At what biaxial strain in the (001) plane does the band gap of SrTe (rock salt) reach 1.95 eV, within 0.01 eV? Calculations with PBEsol in SIESTA 5.4.2 answer the question. Runs were possible at a fixed set of values, namely -0.8, 0, +0.8 and +1.6 %.

The first run, at 0 %, gives 1.92 eV. So far the value is too low. To learn which way to move, we also run at -0.8 %. That gives 1.86 eV.

The last step went the wrong way. So the next run is at +0.8 %, on the other side. It gives 1.95 eV. It lies within the tolerance of the target. No further run is needed.